## Finding the strain along [010] under uniaxial stress that gives SiGeSn2O8 (Cmmm) a chosen density

The aim is to find the strain along [010] under uniaxial stress at which SiGeSn2O8 (Cmmm) has a density of 6.28 g/cm³, within 0.01 g/cm³. Each run is a PBEsol calculation in VASP. A run can be set up at -3, -2, -1 and 0 %, but not at any other setting.

The search starts at -3 %. The result is 6.38 g/cm³.
So far the result is too high. It is known that stretching a crystal usually lowers its density. This points to -1 % as the next setting, which gives 6.28 g/cm³.
This is within the tolerance, and the search ends after two runs.